Task: among 8 films with (11-20) faces that contain carbon, find one whose density of states near the Fermi level is 0.61 states/eV per atom, within 0.02 states/eV per atom. The density of states near the Fermi level comes from LDA calculations in GPAW, done one at a time.

The mean nearest-neighbour distance of each candidate is known from earlier calculations:

| candidate | crystal structure | film | mean nearest-neighbour distance (Å) |
|---|---|---|---|
| SiGe2C(11-20) | R3m | 5.3 Å | 1.9995 |
| VBC(11-20) | P-6m2 | 6.9 Å | 1.7912 |
| Si2Ge5C(11-20) | P3m1 | 5.6 Å | 2.2056 |
| Si3Ge2C(11-20) | P3m1 | 7.2 Å | 2.1248 |
| Ge3C(11-20) | P3m1 | 5.4 Å | 2.0688 |
| Si2GeC(11-20) | R3m | 5.0 Å | 1.9831 |
| V2CO(11-20) | R-3m | 4.4 Å | 1.9559 |
| TaNbC2(11-20) | R-3m | 4.7 Å | 2.1456 |

In films with (11-20) faces that contain carbon, as earlier results show, the density of states near the Fermi level mostly falls as the mean nearest-neighbour distance rises: a larger mean nearest-neighbour distance goes with a lower density of states near the Fermi level. This guides the search.

For a start, SiGe2C(11-20) is taken. Its density of states near the Fermi level is 0.39 states/eV per atom. That is too low, so the next candidate has a smaller mean nearest-neighbour distance: VBC(11-20), with 1.7912 Å. It gives 0.62 states/eV per atom. This crystal meets the target, which ends the search after two runs.